## Finding a target ionisation energy in films that contain lead

The task is to find, among 13 films that contain lead, a crystal with an ionisation energy of 4.091 eV, give or take 0.100 eV. We compute the candidates one by one with PBEsol in VASP.

The table lists the band gap of each candidate from earlier calculations.

| candidate | crystal structure | film | band gap (eV) |
|---|---|---|---|
| PbSbAsO6(11-20) | P312 | 7.7 Å | 2.5 |
| PbF2(010) | Pnma | 3.9 Å | 4.6 |
| SnPb4Se3S2(11-20) | R-3m | 6.4 Å | 0.2 |
| PbSnS2(110) | P4/mmm | 11.7 Å | 0.9 |
| Hg5Ge3Pb2S5(11-20) | – | 9 Å, Pb at the surface | 0.6 |
| PbTe(010) | – | 8 Å, Te at the surface | 0.6 |
| Pb3TeSe2(110) | P2/m | 11.4 Å | 0.4 |
| CdPbTeS(11-20) | R3m | 4.2 Å | 1.6 |
| Pb5Se2S3(11-20) | R-3m | 4.2 Å | 1.6 |
| Pb2TeS(110) | P4/mmm | 6.3 Å | 0.8 |
| Sn3PbO8(010) | Cmmm | 10.3 Å | 0.3 |
| PbHBrO(100) | Pnma | 10.9 Å | 2.7 |
| HfPbO3(001) | Pnma | 8.7 Å | 1.9 |

In films that contain lead, a higher ionisation energy mostly goes with a larger band gap, according to earlier results. This guides the search.

We calculate HfPbO3(001) first and get 5.405 eV.

Above target. Hg5Ge3Pb2S5(11-20) has a smaller band gap, 0.6 eV, and gives 4.172 eV.

This is the crystal we wanted. We stop here.